Which of 13 crystals of space group Pm that contain carbon has a bulk modulus of 98.4 GPa, within 8.0 GPa? The bulk modulus is calculated with PET-OMat-S in UPET 0.3.1, one candidate at a time.

For each candidate, the volume per atom is already known from previous calculations:

```
candidate,volume per atom (Å³)
Si7C,17.484
Ta3CrCN3,10.398
TaNbVCN2,11.078
Ta5Nb3C2N2,13.881
HfSi3Ge2C2,15.238
TiNb5CrWC4,13.360
HfTa2W3C6,11.051
Al3Ga5C6,12.250
Ta4NbMo3C6,12.038
Ta4Nb3MoC6,12.371
Hf4Nb2C3N3,11.813
TiNb5Cr2C4,13.020
Ta4NbWCN5,11.564
```

Among crystals of space group Pm that contain carbon, previous calculations indicate that a larger volume per atom usually goes with a lower bulk modulus. This trend informs which candidate to examine next.

Calculated first, Al3Ga5C6 has a bulk modulus of 140.9 GPa. The result exceeds the target, and the search turns to a larger volume per atom. The choice is TiNb5CrWC4, at 13.360 Å³, which yields 226.0 GPa. Despite its volume per atom, TiNb5CrWC4 leaves the value further from the target than before. The guide is imperfect, and the search goes on from here. With the value above the target, Si7C is chosen for its larger volume per atom of 17.484 Å³. Its result is 98.5 GPa. The result identifies this crystal as the one sought, which concludes the search.